For WMoS4 (single layer), we look for the biaxial strain in its plane that brings the mean nearest-neighbour distance to 2.3946 Å, allowing a tolerance of 0.0010 Å. Each run is a calculation with LDA in SIESTA 5.4.2. We should keep in mind that runs can only be made at the following settings: -2, -1, 0, +1 and +2 %.

The first run, at +2 %, gives 2.4014 Å. The value so far is too high. Since stretching a crystal usually moves its atoms apart, the next setting should lie on the side this indicates, and so we take +1 %, which gives 2.3951 Å. The result is close enough to the target of 2.3946 Å, and no further runs are needed.